Picking out one of the crystals of space group P3m1 by its minimum direct gap

We search 14 crystals of space group P3m1 for a minimum direct gap of 2.54 eV, within 0.07 eV, calculating one candidate at a time with PBEsol in PySCF 2.15.1. All structures here are relaxed beforehand with PBE+D3(BJ).

For each candidate, the table gives the known mean atomic mass.

```
candidate,mean atomic mass (u)
HfSeS,96.51
W2Mo2SeS7,71.91
W2SeS3,90.47
WMo3Se5S3,80.23
W3MoSe4S4,90.97
Mo2TeSe3,92.74
WMoSeS3,75.82
AgAuI2,139.66
WMoTeSe3,107.38
W2Mo2Se3S5,79.73
YAlO3,32.78
Mo2SeS3,61.18
LaAlO3,42.78
AlBiO3,56.79
```

Among crystals of space group P3m1, a higher mean atomic mass mostly goes with a smaller minimum direct gap, according to earlier results. This guides our next pick. We begin the search with W2Mo2Se3S5 and obtain 0.87 eV. That is too low, so we turn to a crystal with a lower mean atomic mass: YAlO3, with 32.78 u. It gives 2.95 eV. We fit a straight line to the last two results and read off a mean atomic mass of about 42.03 u. Next is LaAlO3, whose mean atomic mass of 42.78 u is closest. It gives 2.52 eV. This crystal meets the requirement, and we end the search.